## The share of Se replaced by S at which Ti2TeSe3 (P3m1) reaches the target mean nearest-neighbour distance

The aim is to find the share of Se replaced by S at which Ti2TeSe3 (P3m1) has a mean nearest-neighbour distance of 2.5367 Å, to within 0.0060 Å. Each run uses LDA in SIESTA. Only the settings 0, 33.3, 66.7 and 100 % can be computed.

A first calculation at 100 % yields 2.4701 Å.

A value too low at the extreme setting leaves settings on one side only. Of these, 66.7 % comes next. Its result is 2.4912 Å.

The target has not yet been reached in this direction, so 0 %, further along, is tried next and gives 2.5856 Å.

A linear estimate from the last two results puts the target near 35 %. The closest setting available, 33.3 %, gives 2.5366 Å.

With the target at 2.5367 Å, the result falls within the tolerance. The search therefore stops.